### The search for a specified density among crystals that contain chlorine

Among 10 crystals that contain chlorine, we seek one with a density of 3.1 g/cm³ (within 0.1 g/cm³). Candidates are calculated singly, with r2SCAN in VASP 6.6.1, until one meets this. As a guide, the table below shows the mean atomic mass of each candidate, known beforehand.

```
candidate,structure,mean atomic mass (u)
CsInCl2,Cmcm,79.7
Ca2Cl2O,Cmmm,33.4
CsNaYTlCl6,F-43m,66.2
Cs2GeCl6,Fm-3m,61.2
Pt2NCl,P-4m2,109.9
Cu2ClF,P4/mmm,45.4
Na3BrCl2,P-6m2,36.6
TlHgCl3,cubic perovskite,102.3
CsSnCl3,cubic perovskite,71.6
Rb2LiInCl6,R-3m,50.5
```

For crystals that contain chlorine, previous results indicate that the density is mostly higher where the mean atomic mass is higher. The search makes use of this when choosing the next crystal. We start with CsInCl2. Its density is 3.7 g/cm³. As the result lies above the target, the next choice is CsSnCl3, with a lower mean atomic mass of 71.6 u. It gives 3.4 g/cm³. From the last two results, a straight line suggests a mean atomic mass of about 63.5 u. The remaining candidate closest to this is Cs2GeCl6 (61.2 u), giving 3.3 g/cm³. Assuming a straight line through the last two results gives an estimated mean atomic mass of 40.4 u. Of the candidates still open, Na3BrCl2, with 36.6 u, is closest. It gives 2.6 g/cm³. The last two results, taken on a straight line, point to a mean atomic mass of about 54.2 u. We therefore take Rb2LiInCl6, whose mean atomic mass of 50.5 u is nearest, and obtain 3.2 g/cm³. That matches the target, 3.1 g/cm³, and the search ends here.